SrTe (rock salt): mean nearest-neighbour distance against share of Te replaced by S

Which share of Te replaced by S brings the mean nearest-neighbour distance of SrTe (rock salt) to 3.3417 Å? We accept results within 0.0200 Å. Each run is done with the unnamed plane-wave code at the r2SCAN level. The list of possible settings is fixed: 0, 25, 50, 75 and 100 %. Runs at other settings are not possible.

At 75 %, the first calculation gives 3.1193 Å. The result lies below the target. A second run at 100 % should show the direction. It gives 3.0216 Å. Drawing a straight line through the last two results gives about 18 %. The next run is at 25 %, the nearest option. The result is 3.2835 Å. A straight line through the last two runs reaches the target at about 8 %. The nearest available setting is 0 %, which gives 3.3529 Å. This value is close enough to the target of 3.3417 Å. The search took four runs.

This table gathers all runs described so far. Each row is one run, in order.

```
share replaced (%),mean nearest-neighbour distance (Å)
75,3.1193
100,3.0216
25,3.2835
0,3.3529
```